ZrHf2NbO8 (Pmm2): the strain along [100] under uniaxial stress that gives a chosen volume per atom

At which strain along [100] under uniaxial stress does the volume per atom of ZrHf2NbO8 (Pmm2) reach 10.820 Å³, within 0.006 Å³? Calculations with PBEsol in VASP answer this. Calculations can be done at -1, 0, +1 and +2 % and at no other setting.

The search begins at −1 %, with a result of 10.703 Å³. It is known that stretching a crystal usually gives it more volume. With the current value too low, the search continues at +1 %, which yields 10.777 Å³.

A straight line through the two latest results crosses the target near +2.2 %. The closest available setting is +2 %, and it yields 10.817 Å³. This agrees with 10.820 Å³ to within the tolerance, and the search is complete.